## A search of crystals that contain selenium for a given effective hole mass

Which of 13 crystals that contain selenium has an effective hole mass of 0.629 mₑ, within 0.060 mₑ? To find out, the effective hole mass was calculated for one candidate after another with HSE06 in the unnamed code.

The table below lists the band gap of each candidate, taken from earlier calculations.

```
candidate            band gap (eV)
MgGaInSe4 (R3m)               0.49
AlCu2BSe4 (I-4)               2.65
ZnHg3Se4 (Cm)                 0.34
Zn3Be2SeS4 (I-4m2)            3.87
Ba5SeS4 (C2/m)                3.00
GeSe2 (I-42d)                 2.65
In3AgAs2Se2 (P-4m2)           0.48
ZnCu2GeTe2Se2 (P1)            0.99
ScCuSe2 (I-42d)               2.16
ZrZnCu2Se4 (I-4)              1.86
TeSeO6 (R-3)                  2.73
Y4Cu4SeS3O4 (I4mm)            2.60
Zn3HgSe4 (Cm)                 1.47
```

Among crystals that contain selenium, previous results show that the effective hole mass is mostly larger where the band gap is larger, so the choice was guided by the band gap. The search started with ZnHg3Se4, giving an effective hole mass of 0.104 mₑ. The result falls short of the target, so Zn3HgSe4 was chosen for its larger band gap (1.47 eV). It gives 0.309 mₑ. The last two results give a linear estimate of about 3.23 eV for the band gap. Among those left, Ba5SeS4 comes nearest at 3.00 eV, and its result is 0.592 mₑ. Since this is within the tolerance, the search ended here with the crystal that was being looked for, having needed three runs.